The question to be answered is at which thickness of a film with (11-20) faces the work function of ZrTaCN (R3m) reaches 3.540 eV, within 0.020 eV. It is answered by calculations with PBE in CP2K. Calculations can be carried out at the following settings only: 4.8, 6.4, 8 and 9.6 Å.

The first run, at 4.8 Å, gives 3.713 eV.
At the first setting, which lies at one end of those available, the value is too high. It follows that the next candidate is 6.4 Å. This run gives 3.538 eV.
The required value, 3.540 eV, is reproduced within the tolerance, and the search is concluded.